# Sn2SeS3 (Imm2): setting the band gap by varying the strain along [100] under uniaxial stress

The question is at which strain along [100] under uniaxial stress the band gap of Sn2SeS3 (Imm2) reaches 1.13 eV, within 0.01 eV. This is answered by calculations with r2SCAN in VASP 6.6.1. Only a fixed set of settings can be used for the runs, namely -2.4, -1.2, 0, +1.2 and +2.4 %.

At -2.4 %, a value of 0.81 eV is obtained. The first run was made at an extreme of the available settings, and its result was too low. Only settings on one side therefore remain, so -1.2 % was tried next. This gave 0.93 eV. A straight line through the last two runs reaches the target at about +0.8 %. The nearest available setting is +1.2 %, which gives 1.13 eV. This falls within the tolerance, so the search is complete after three runs.